# On the biaxial strain in the (001) plane required for a prescribed density of TiO2 (P4_2/mnm)

This study seeks the biaxial strain in the (001) plane that brings the density of TiO2 (P4_2/mnm) to 4.244 g/cm³, within 0.006 g/cm³, by means of PBEsol calculations with VASP. Calculations could be carried out only at -1, -0.5, 0, +0.5 and +1 %.

The first run, at 0 %, gives 4.270 g/cm³.
The current value is too high. As stretching a crystal usually lowers its density, the appropriate next setting is +0.5 %, for which the calculation returned 4.242 g/cm³.
This value lies within the tolerance, and the search therefore ends after two runs.